## Search among crystals of four elements for a crystal with the wanted band gap

We search 10 crystals of four elements for a band gap of 0.8 eV, within 0.1 eV, running PBEsol in GPAW 26.7.0 on a single candidate at each step. A relaxation with PBE precedes these calculations and supplies the crystal structures.

The following table gives the mean atomic mass of the candidates, known before the search.

\begin{tabular}{lrr}
\hline
candidate & structure & mean atomic mass (u) \\
\hline
LuYAl2O6 & Pm & 41.38 \\
MgCu2SnTe4 & I-4 & 97.56 \\
Co3W3Si2Ge & P-6 & 95.24 \\
BaAl2SnO6 & P4/mmm & 40.60 \\
InGeBiTe4 & I-4m2 & 129.55 \\
InGeBiSe4 & I-4m2 & 101.76 \\
YAlGaN3 & Cm & 37.94 \\
Y2ScAsN4 & Pmm2 & 44.21 \\
ZrFe2PbO6 & R3 & 50.61 \\
AlInAsP & Pmm2 & 61.92 \\
\hline
\end{tabular}

The choice follows a trend in earlier results for crystals of four elements: where the mean atomic mass is higher, the band gap is mostly smaller. The first candidate is LuYAl2O6, with a band gap of 3.5 eV. This is too high, so the next candidate has a higher mean atomic mass: InGeBiSe4, at 101.76 u. It gives 0.0 eV. The last two results suggest, by a linear estimate, a mean atomic mass of about 87.96 u, so the next candidate is Co3W3Si2Ge (95.24 u). Its result is 0.0 eV. The result lies below the target. We move to a lower mean atomic mass and take AlInAsP (61.92 u), which yields 0.8 eV. The search therefore ends with this crystal as the one sought.